## Screening of crystals that contain potassium with respect to formation energy

A crystal with a formation energy of -2.235 eV/atom, within 0.080 eV/atom, was searched for among 10 crystals that contain potassium. To this end, the formation energy was computed with SevenNet, using SevenNet-0, for one candidate at a time.

The volume per atom of each candidate, as known from earlier calculations, is listed in the following table.

\begin{tabular}{lrr}
\hline
candidate & structure & volume per atom (Å³) \\
\hline
ThKCuS3 & Cmcm & 25.5 \\
K2ZrZnS4 & F-43m & 38.5 \\
K4NaCuSb2 & R-3m & 34.4 \\
K2TaNbS6 & P4/mmm & 22.8 \\
KNb2AlO6 & I-42m & 12.1 \\
KLaSn2O6 & I-42m & 13.7 \\
CsKBrNO8 & I-4m2 & 18.0 \\
KSrHfBiO6 & P4/nmm & 14.8 \\
ThK2F6 & P-62m & 16.5 \\
KLaO2 & P6\_3/mmc & 22.3 \\
\hline
\end{tabular}

Earlier results for crystals that contain potassium show that those with a larger volume per atom mostly have a higher formation energy. This trend was used to guide the choice of candidates. The first candidate was K2ZrZnS4, for which a formation energy of -0.928 eV/atom was obtained. The result lay above the target. Accordingly, a candidate with a smaller volume per atom was selected, namely ThKCuS3 (25.5 Å³), which gave -1.479 eV/atom. This result is too high, so a crystal with a smaller volume per atom was chosen next: CsKBrNO8, whose volume per atom is 18.0 Å³. It gave -0.391 eV/atom. The value for CsKBrNO8 runs against the assumed trend and lies further from the target, which shows that more than the volume per atom is involved. Further candidates were considered. A crystal with a smaller volume per atom was required, since the result was too high. For KNb2AlO6, with 12.1 Å³, the calculation yielded -2.224 eV/atom. This crystal is therefore the one that was sought, and the search was ended.